Strain along [010] under uniaxial stress and the mean nearest-neighbour distance of Nb2O5 (P2/m): locating a target value

We want the mean nearest-neighbour distance of Nb2O5 (P2/m) to be 1.9385 Å, within 0.0010 Å. The question is which strain along [010] under uniaxial stress gives this. Calculations with PET-OMat-S in UPET 0.3.1 answer it. Only the following settings can be computed: -3, -2, -1 and 0 %.

At 0 %, the first calculation gives 1.9504 Å. The value so far is too high. We know that stretching a crystal usually moves its atoms apart. So the next setting is -1 %, on the side this points to. It gives 1.9381 Å. That is within the tolerance, and no further run is needed.